Goal: pick, from 15 point defects in crystals that contain tantalum, a crystal with a defect formation energy of 1.4 eV within 0.2 eV. The defect formation energy comes from PET-OMat-S runs in UPET, one candidate at a time. The following table gives the maximum shift of a host atom of the candidates, taken from earlier calculations.

```
candidate,crystal structure,defect,max. shift of a host atom (Å)
Ta4MnS8,P6_3/mmc,"Mn-on-Ta antisite (site 2 of 2), cell of 26 atoms",0.108
HfTa2Ge6,C222,"Ta vacancy, cell of 35 atoms",0.144
Ti4TaNb2Al9,Pmmm,"Al-on-Ti antisite (site 2 of 4), cell of 32 atoms",0.102
Sr2TaAlO6,Fm-3m,"Sr-on-Al antisite, cell of 40 atoms",0.688
Ta2CN,Cmc2_1,"Ta vacancy, cell of 31 atoms",0.185
Ta3CN2,R32,"C vacancy, cell of 23 atoms",0.024
HfTa2C3,P-3m1,"Ta-on-Hf antisite, cell of 48 atoms",0.034
Ta2NbAl12W,Pmmm,"Al vacancy (site 6 of 6), cell of 31 atoms",0.103
HfTa2Si6,C222,"Si vacancy (10-fold site), cell of 35 atoms",0.189
TiTaNbC3,I4mm,"Ti-on-Nb antisite, cell of 30 atoms",0.031
TiTa3C4,Pmmm,"Ti-on-Ta antisite (site 1 of 2), cell of 32 atoms",0.016
TaNbN,P3m1,"Nb-on-Ta antisite, cell of 27 atoms",0.030
TaNb3N4,Pmm2,"Ta vacancy, cell of 31 atoms",0.107
TaNb3Al4O16,Immm,"Nb-on-Al antisite (site 2 of 2), cell of 24 atoms",0.169
TaWMoP3,Amm2,"P vacancy (next to 2 Mo and 4 Ta), cell of 29 atoms",0.073
```

Earlier results for point defects in crystals that contain tantalum show that a larger maximum shift of a host atom mostly goes with a higher defect formation energy. This guides the choice of the next candidate. First, the Al-on-Ti antisite in Ti4TaNb2Al9 yields 0.1 eV. That is too low, so the next candidate has a larger maximum shift of a host atom: the Si vacancy in HfTa2Si6, at 0.189 Å. It gives 1.8 eV. Fitting a straight line to the last two points gives a maximum shift of a host atom of roughly 0.169 Å. Of the remaining crystals, the Nb-on-Al antisite in TaNb3Al4O16 comes closest at 0.169 Å. It yields 1.5 eV. The result lies within the tolerance, so this is the crystal we look for, found after three runs.